A transverse speed of sound of 1.70 km/s, within 0.07 km/s, is looked for among 11 crystals that contain cadmium. Candidates are calculated singly with PBE+D3 in CP2K 2026.2. Known values of mean atomic mass for all candidates are given in the following table.

| candidate | structure | mean atomic mass (u) |
|---|---|---|
| Li2CdCl4 | spinel | 38.30 |
| Mg3CdO4 | Pm-3m | 31.17 |
| MgCd3O4 | Pm-3m | 53.19 |
| Cd2SeS | P-4m2 | 83.96 |
| Cd4Se3S | P-43m | 89.83 |
| CdSe | zinc blende | 95.69 |
| MgCdO2 | P4/mmm | 42.18 |
| CdS | zinc blende | 72.23 |
| CdTe | wurtzite | 120.00 |
| Li4ZnCdCl8 | F-43m | 34.94 |
| SrCd | CsCl type | 100.02 |

Among crystals that contain cadmium, a higher mean atomic mass has mostly been found together with a lower transverse speed of sound in earlier results. The choice of the next candidate was guided by this.

The search is started with CdS. Its transverse speed of sound is found to be 1.88 km/s. Too high a value is found, so the search moves to a higher mean atomic mass. For Cd2SeS, with 83.96 u, 1.71 km/s is obtained. This crystal matches the target of 1.70 km/s within the tolerance and is taken as the result of the search.